Adjusting biaxial strain in the (001) plane to reach a target phonon-limited electron mobility at 300 K in SnO2 (rutile)

The aim is to find the biaxial strain in the (001) plane at which the phonon-limited electron mobility at 300 K of SnO2 (rutile) reaches 310.5 cm²/(V s), within 2.0 cm²/(V s), using PBEsol calculations in Quantum ESPRESSO 7.5. For the mobility, the bands were fitted to HSE06 in VASP, and the electron–phonon couplings come from a GGA in Quantum ESPRESSO. Runs are possible only at the following settings: -3, -2, -1 and 0 %.

The first run, at 0 %, gives 338.5 cm²/(V s). Starting from an end setting gave a result that is too high. The search therefore proceeds in the one direction left open, to −2 %, where the result is 309.9 cm²/(V s).

With this result inside the tolerance, no further runs are needed. Exactly 310.5 cm²/(V s) would correspond to about −1.96 %, interpolated between the runs.